Search for the strain along [11-20] under uniaxial stress that brings the band gap of SiGe (wurtzite) to 0.11 eV, within 0.04 eV, using PBE calculations in VASP. Calculations are limited to the settings -4.5, -3, -1.5 and 0 %.

Run 1, at 0 %, gives 0.39 eV. An end setting was used first and its value is too high. Only one side is left to search, and -3 % comes next, with 0.18 eV. A straight line through the last two runs reaches the target at about -4.0 %. Nearest available setting is -4.5 %, which gives 0.00 eV. Between -4.5 % and -3 % there is no further setting, and the target of 0.11 eV sits between them. Neither result is within tolerance. Nearest: -3 %, giving 0.18 eV. Interpolating linearly gives about -3.6 %.